Searching crystals of three elements for a target formation energy

Which of 9 crystals of three elements has a formation energy of -1.07 eV/atom, within 0.04 eV/atom? We calculate the formation energy one candidate at a time with PBE in VASP. Below is the mean nearest-neighbour distance of each candidate, as found in earlier calculations.

| candidate | structure | mean nearest-neighbour distance (Å) |
|---|---|---|
| Li4SiO4 | Cmcm | 1.7889 |
| Ti2AlAg | P4/mmm | 2.8231 |
| Zn2InN | Cmcm | 2.2743 |
| FePdRh2 | P4mm | 2.6533 |
| PtW3Si5 | Imm2 | 2.6052 |
| TaCrN2 | Imm2 | 2.1212 |
| SrCaMg4 | P6_3mc | 3.3151 |
| SrPd3Pt2 | Cmmm | 2.7826 |
| MgCu2O4 | I4_1/amd | 1.8691 |

Past results for crystals of three elements point the way: a larger mean nearest-neighbour distance has mostly come with a higher formation energy, and the choice follows from that. We start with FePdRh2, which gives a formation energy of 0.01 eV/atom. Being too high, this points towards a smaller mean nearest-neighbour distance. The candidate MgCu2O4, with a mean nearest-neighbour distance of 1.8691 Å, gives -1.08 eV/atom. This is the crystal we were looking for, so the search stops here.